For Sb2Te3 (single layer), the biaxial strain in its plane is sought at which the mean nearest-neighbour distance equals 3.0586 Å within 0.0020 Å. All runs use r2SCAN in the unnamed code. Of all possible settings, only -2, -1, 0, +1 and +2 % are covered by calculations.

Starting at −2 % yields 3.0166 Å. It is known that stretching a crystal usually moves its atoms apart. With the current value too low, the next run uses −1 % and yields 3.0263 Å. The last two runs, joined by a straight line, point to roughly +2.3 %. +2 % is the closest setting available and yields 3.0574 Å. Here the result is close enough to 3.0586 Å to fall within the tolerance, which ends the search.